Among 13 films that contain silicon, the workflow seeks one with a work function within 0.1 eV of 5.4 eV, calculating the work function with PBEsol in VASP 6.6.1 for one candidate at a time.

Each candidate's mean nearest-neighbour distance, as obtained in earlier calculations, is given here.

| candidate | crystal structure | film | mean nearest-neighbour distance (Å) |
|---|---|---|---|
| Si2C3(001) | C2/m | 16.9 Å | 1.686 |
| Ru2SiGe(110) | P4/mmm | 8.3 Å | 2.498 |
| SrAl2Si2(10-11) | P-3m1 | 9.7 Å | 2.597 |
| CeFeSi(100) | – | 8 Å, Si at the surface | 2.390 |
| CoIrSi4(11-20) | R-3m | 7.7 Å | 2.299 |
| HfNi3Si4(001) | – | 11 Å, Hf at the surface | 2.324 |
| NiPtSi2(010) | Pmn2_1 | 10.7 Å | 2.329 |
| CaSi2(11-20) | CdI2 type | 11.6 Å | 2.601 |
| Fe2Co3Si4(111) | – | 9 Å, Fe at the surface | 2.272 |
| CoPtSiGe(100) | P2_1 | 4.8 Å | 2.361 |
| LaOs2Si2(100) | I4/mmm | 8.4 Å | 2.522 |
| TiSiGe(110) | C2/c | 7.6 Å | 2.538 |
| Si3GeC2(100) | I-4m2 | 6.5 Å | 1.940 |

Among films that contain silicon, earlier results show that a larger mean nearest-neighbour distance mostly goes with a smaller work function. This guides the choice of candidates. The first candidate is HfNi3Si4(001), with a work function of 4.3 eV. To raise the result, Si3GeC2(100) is tried, with a smaller mean nearest-neighbour distance of 1.940 Å. It gives 4.5 eV. Too low. A candidate with a smaller mean nearest-neighbour distance is next, Si2C3(001) (1.686 Å), which gives 5.4 eV. This is the crystal being looked for. The search ends after three runs.